### A search of crystals of three elements for a prescribed band gap

This section searches 13 crystals of three elements for a band gap of 0.75 eV within 0.09 eV, calculating one candidate at a time with PBE in VASP.

Known values of the mean atomic mass for the candidates are as follows.

| candidate | mean atomic mass (u) |
|---|---|
| Hg7Se5S2 (R3m) | 133.08 |
| NbMoO4 (I-4m2) | 42.14 |
| BaAl9Fe2 (P6/mmm) | 40.99 |
| Mn2BiI (P-6m2) | 111.44 |
| InCo4P (P-6m2) | 63.59 |
| Ca3BiN (Pm-3m) | 68.64 |
| Zr3GeO8 (C2/m) | 39.52 |
| ZrPbS3 (P4mm) | 78.92 |
| Al3Rh2Ir (Cmmm) | 79.83 |
| CaFe2Te4 (I4_1/amd) | 94.60 |
| RbVF3 (cubic perovskite) | 38.68 |
| MnCoPt (P3m1) | 102.98 |
| TiZnO3 (R3c) | 32.25 |

In earlier results for crystals of three elements, the mean atomic mass and the band gap mostly move in opposite directions, a higher mean atomic mass corresponding to a smaller band gap. This trend directs the search.

The first calculation, for MnCoPt, yields a band gap of 0.00 eV. The value lies below the target. Choosing a lower mean atomic mass, the next candidate is ZrPbS3 at 78.92 u, giving 1.17 eV. A linear estimate from the last two results puts the target near a mean atomic mass of 87.56 u. The closest remaining candidate is CaFe2Te4, with 94.60 u, which yields 0.00 eV. A straight line through the two latest results reaches the target at a mean atomic mass near 84.55 u. With 79.83 u, Al3Rh2Ir is the nearest remaining candidate and gives 0.00 eV. For the target of 0.75 eV, the required mean atomic mass lies between 78.92 u and 79.83 u, as follows from the results collected and the rule applied in the search. No untried candidate has a mean atomic mass within these bounds, so the search closes with no match. The closest result was that of ZrPbS3, 1.17 eV.